We look for a crystal among 12 crystals that contain gallium whose Debye temperature is 356 K, to within 10 K. Each candidate is calculated in turn with MACE-MPA-0, using MACE 0.3.16.

Each candidate's mean atomic mass, which is known beforehand, is given below.

| candidate | mean atomic mass (u) |
|---|---|
| NaGaSiGeO6 (C2) | 28.9 |
| AlGa5N6 (Cm) | 38.3 |
| BaGaGeH (P3m1) | 70.2 |
| Al2GaInS6 (P-3m1) | 43.1 |
| Ga2AsP (P-4m2) | 61.3 |
| Al2Ga2Sb2PN (P2) | 60.2 |
| Ga3InB4O12 (R32) | 28.0 |
| AlGa5N6 (P31m) | 38.3 |
| MgGa2O4 (Imma) | 32.5 |
| Ga10SbAsP8 (Pm) | 57.1 |
| AlGa2P3 (I-4m2) | 43.2 |
| Al4GaP5 (I-4m2) | 33.3 |

Earlier results for crystals that contain gallium show that those with a higher mean atomic mass mostly have a lower Debye temperature. This guides the choice of the next candidate. For NaGaSiGeO6, the first crystal calculated, the result is 526 K. To bring the value down, we go to a higher mean atomic mass. The candidate Al2GaInS6, at 43.1 u, gives 368 K. From a linear estimate through the last two results, the target lies near a mean atomic mass of 44.2 u. The closest remaining candidate is AlGa2P3, at 43.2 u, which gives 423 K. The result for AlGa2P3 moved away from the target, against the rule of thumb. The mean atomic mass is evidently not all that counts, and the search continues. To bring the value down, we go to a higher mean atomic mass. The candidate Ga10SbAsP8, at 57.1 u, gives 353 K. It matches the target of 356 K within the tolerance, and the search stops after four runs.